So for Sb3AsSe3 (R3m), we're looking for the strain along [1-100] under uniaxial stress where the minimum direct gap comes out at 1.65 eV, within 0.01 eV. The runs are HSE06, done in PySCF. One thing to know: the crystal structures came from an earlier relaxation with PBE+D3(BJ). We can't pick any setting we like. We can run at -2.4, -1.2, 0, +1.2 and +2.4 %, and only there.

The first run is at 0 %, and it gives 1.71 eV. That's too high. One run doesn't tell us which way to go. So we try −2.4 % next. It gives 1.65 eV. 1.65 eV at −2.4 %. That's close enough to 1.65 eV, and we stop after two runs.